The task: find the biaxial strain in the (001) plane at which Co5Si3Ge2 (C2/m) has a volume per atom of 11.361 Å³, to within 0.020 Å³. Each run is a MACE-MPA-0 calculation in MACE 0.3.16. The choice is limited to -1.5, -0.75, 0, +0.75 and +1.5 %, the only settings at which runs can be made.

We start at 0 % and get 11.174 Å³.

Because stretching a crystal usually gives it more volume, a value that is too low points to +0.75 %. That run gives 11.263 Å³.

Draw a straight line through the last two results: it hits the target near +1.58 %. The nearest setting we can use is +1.5 %, and it gives 11.355 Å³.

This is within the tolerance, so the search stops here.